Biaxial strain in the (001) plane needed for a given mean nearest-neighbour distance in Ca2ZrSnS6 (P2_1/c)

At what biaxial strain in the (001) plane is the mean nearest-neighbour distance of Ca2ZrSnS6 (P2_1/c) equal to 2.609 Å, within 0.001 Å? r2SCAN calculations in VASP 6.6.1 give the answer. Calculations can be done at -0.8, 0, +0.8 and +1.6 % and at no other setting.

At 0 % the result is 2.605 Å.
+1.6 % comes next, because stretching a crystal usually moves its atoms apart and the value so far is too low. It gives 2.613 Å.
A straight line through the last two runs reaches the target at about +0.80 %. The nearest available setting is +0.8 %, which gives 2.609 Å.
Close enough to the target. Search finished after three runs.

The table gives every run from this text in the order it was made.

| strain (%) | mean nearest-neighbour distance (Å) |
|---|---|
| 0 | 2.605 |
| 1.6 | 2.613 |
| 0.8 | 2.609 |